This brief records a search for the strain along [0001] under uniaxial stress that brings the volume per atom of ScAlN2 (P3m1) to 12.40 Å³, to within 0.01 Å³, using r2SCAN as implemented in VASP 6.6.1. Calculations are available only at the following settings: -0.75, 0, +0.75 and +1.5 %.

The run at +1.5 % returns 12.46 Å³.
At this stage the result is too high. It is known that stretching a crystal usually gives it more volume. The search therefore moves to +0.75 %, where the value is 12.43 Å³.
A linear estimate from the last two results places the target near 0.00 %. At 0 %, the closest setting available, the value is 12.40 Å³.
This meets the target within the tolerance. The search concludes after three runs.